Calculations with PBE in SIESTA were used to find the biaxial strain in the (0001) plane that brings the mean nearest-neighbour distance of KNbSe2 (P6_3/mmc) to 2.7952 Å within 0.0010 Å. The computed settings are restricted to -3, -2, -1 and 0 %.

Starting at 0 %, the calculation gives 2.8040 Å.

The result is too high. The side of the next step is fixed by the fact that stretching a crystal usually moves its atoms apart, and the run at −1 % gave 2.7950 Å.

This value lies within the tolerance of the target, and the search stops here.

Exactly 2.7952 Å is expected at about −0.98 %, as interpolated between the runs.